Tuning the electron affinity of AlCl3 (single layer) by varying the biaxial strain in its plane

Using r2SCAN in VASP 6.6.1, we searched for the biaxial strain in its plane at which AlCl3 (single layer) has an electron affinity of 1.98 eV, within 0.01 eV. Only -2, -1, 0, +1 and +2 % are available as settings for the runs.

The first run, at -1 %, gives 1.88 eV. The value is too low, and one run does not show which way to go. A run at 0 % gives 1.93 eV. The linear estimate is +1.0 %. The nearest setting we can use is +1 %. It gives 1.98 eV. This lies within the tolerance, which ends the search after three runs.